This entry searches 10 crystals that contain zirconium for a mean nearest-neighbour distance of 2.20 Å, allowing a deviation of 0.03 Å. Each candidate is calculated separately with PET-OMAD-S in UPET.

Each candidate is listed below with its mean atomic mass, a quantity already known:

| candidate | structure | mean atomic mass (u) |
|---|---|---|
| Zr3MoN4 | Cmmm | 53.21 |
| Zr3Hf5C2N6 | Pm | 79.64 |
| Zr3Nb3C4 | P3m1 | 60.04 |
| Zr3VC2N2 | R3m | 47.08 |
| Zr2AlB6 | R-3m | 30.48 |
| Zr2HfTiSi4 | Pm | 65.14 |
| CaZrPd2Pb | Cmmm | 110.27 |
| Zr2Ti3Nb | P-6m2 | 69.83 |
| ZrNb3Al2C2 | P3m1 | 55.99 |
| ZrNb3Si2C6 | P3m1 | 41.51 |

The selection is guided by a trend found earlier for crystals that contain zirconium: those with a higher mean atomic mass tend to have a larger mean nearest-neighbour distance. The first calculation concerns ZrNb3Si2C6, and the result is 1.99 Å. Since the value is too low, ZrNb3Al2C2 is calculated next, its mean atomic mass (55.99 u) being higher. The result is 2.36 Å. According to a linear estimate, a mean atomic mass of approximately 49.73 u should meet the target. The nearest of the remaining crystals is Zr3VC2N2, whose mean atomic mass is 47.08 u, and the calculation gives 2.21 Å. The search thus ends with this crystal, whose value matches the target of 2.20 Å within the tolerance.